We want the pressure at which HfTi2Si3 (Cmmm) has a lattice parameter b of 4.2451 Å, with a tolerance of 0.0100 Å. Each run is a PBEsol calculation in VASP. For this question, the set of allowed settings is fixed: 0, 4, 8 and 12 GPa.

At 12 GPa, the first run gives 4.1185 Å. The next run uses 4 GPa and gives 4.2439 Å. This choice follows from two facts: the value so far is too low, and pressure usually shortens the lattice parameters. The result meets the target of 4.2451 Å within the tolerance. The search stops here.